## Biaxial strain in the (0001) plane as a control on the band gap of WMoS4 (P-6m2)

Calculations with PBE0@PBE in GPAW are used to determine the biaxial strain in the (0001) plane at which WMoS4 (P-6m2) has a band gap of 1.93 eV, to within 0.01 eV. The crystal structures entering these calculations had been relaxed with PBE+D3(BJ) in a prior step. Calculations are available only at the following settings: -2, -1, 0, +1 and +2 %.

At 0 %, the initial run returns 1.95 eV. Being above the target, this result calls for a second run to fix the direction. At -1 %, the value is 1.97 eV. A linear estimate from the last two results places the target near +1.0 %. We therefore run at +1 %, the closest available setting, and obtain 1.93 eV. That result is close enough to the target, so no further runs are needed. In total the search took three runs.